**Target density search in crystals that contain carbon**

Which of 11 crystals that contain carbon has a density of 9.149 g/cm³, within 0.300 g/cm³? The density is calculated with PET-MAD-S 1.6 in UPET 0.3.1, one candidate at a time.

For guidance, the known mean atomic mass of each candidate appears in the following table.

```
candidate    structure  mean atomic mass (u)
Ta2WCN2             Pm                  97.6
Ge2BC2          I4/mmm                  36.0
Ti2GeSnC2         P3m1                  51.8
NbWC2             Pmm2                  75.2
SnC               R-3m                  65.4
Mo2C              Pbcn                  68.0
TiWC              P3m1                  81.2
TaWSiC            P3m1                 101.2
Si4GeSnPbC5         Pm                  47.6
Zr4CN3            P2/m                  52.4
HfTi3C4         P4/mmm                  46.3
```

For crystals that contain carbon, a higher mean atomic mass has mostly gone with a higher density in earlier results. The choice is guided by that.

1. For TiWC, the first candidate, the density is 10.838 g/cm³.
2. Since the result exceeds the target, SnC follows, with a lower mean atomic mass of 65.4 u, and yields 6.589 g/cm³.
3. Linear estimate: a mean atomic mass near 74.9 u. The closest remaining candidate is NbWC2 at 75.2 u, which yields 11.245 g/cm³.
4. From the last two results, a straight line points to a mean atomic mass near 70.8 u. Running Mo2C, at 68.0 u, gives 9.075 g/cm³.

The search ends here, after four runs: this crystal meets the target, 9.149 g/cm³.